For BAs (zinc blende), runs with G0W0@PBE in ABINIT were used to locate the biaxial strain in the (001) plane that gives a band gap of 1.57 eV ± 0.02 eV. All calculations start from structures previously relaxed with PBE. The search is restricted to the computed settings, namely -2.4, -1.6, -0.8 and 0 %.

The run at 0 %, the first of the series, gives 1.87 eV.
The search began at the end of the range of settings. That result exceeded the target, which leaves settings in only one direction. Accordingly, −0.8 % followed, with a result of 1.77 eV.
A linear estimate from the last two results places the target near −2.40 %. The closest setting, −2.4 %, gives 1.56 eV.
With 1.56 eV at −2.4 %, the target of 1.57 eV is met. In total, three runs were required.